A value of the biaxial strain in the (0001) plane is looked for at which the minimum direct gap of ZrS2 (R-3m) lies within 0.01 eV of 1.43 eV. The calculations are done in VASP 6.6.1 with vdW-DF-cx. For the relaxation of the crystal structures, which was done before these calculations, r2SCAN+D3(BJ) had been used. Runs are restricted to a fixed set of settings, namely -1, -0.5, 0, +0.5 and +1 %.

The search is started at 0 %, where 1.46 eV is obtained. Since the value is too high and the right direction is not yet known, a second run is made at −1 %. This gives 1.54 eV. By a linear estimate through the last two points, about +0.38 % would be needed. The run is therefore made at +0.5 %, the nearest available setting, and gives 1.43 eV. This is within the tolerance, so the search is complete.

The table below summarises the runs described above, listed in the order in which they were performed.

| strain (%) | minimum direct gap (eV) |
|---|---|
| 0 | 1.46 |
| −1 | 1.54 |
| 0.5 | 1.43 |